Target: a band gap of 3.33 eV, within 0.10 eV. Candidates: 8 crystals of space group C2/m that contain oxygen. Method: PBE+D3(BJ) in CP2K 2026.2, one candidate per run.

Values of formation energy for each candidate, from earlier calculations, are listed below.

| candidate | formation energy (eV/atom) |
|---|---|
| Hg6Si2O7 | −1.23 |
| MgZnH4O4 | −1.46 |
| Bi4SbBrO4 | −0.82 |
| Lu2AlGaO6 | −2.94 |
| ZnGeO3 | −1.51 |
| Bi4PBrO4 | −0.81 |
| HgBiO2 | −0.74 |
| Bi4AsBrO4 | −0.83 |

Earlier results for crystals of space group C2/m that contain oxygen show that those with a higher formation energy mostly have a smaller band gap. This guides the choice of candidates. The search starts with HgBiO2, which gives 0.97 eV. The result falls short of the target. The next candidate has a lower formation energy: ZnGeO3 (−1.51 eV/atom), which gives 1.24 eV. Too low. Moving to a lower formation energy, the next run is Lu2AlGaO6 (formation energy −2.94 eV/atom), with a result of 3.34 eV. This is the required crystal. The search is complete after three runs.